### Finding the biaxial strain in the (001) plane at which Mg4ZnO5 (I4/mmm) reaches a target density

Target: a density of 4.333 g/cm³ ± 0.010 g/cm³ for Mg4ZnO5 (I4/mmm). Runs with PBEsol in Quantum ESPRESSO vary the biaxial strain in the (001) plane until the target is met. Runs are possible only at -1.2, 0, +1.2 and +2.4 %.

Starting at 0 %, the calculation returns 4.269 g/cm³.

The value so far is too low. Since stretching a crystal usually lowers its density, the next run uses -1.2 %. It gives 4.334 g/cm³. That is within the tolerance. The search ends after two runs.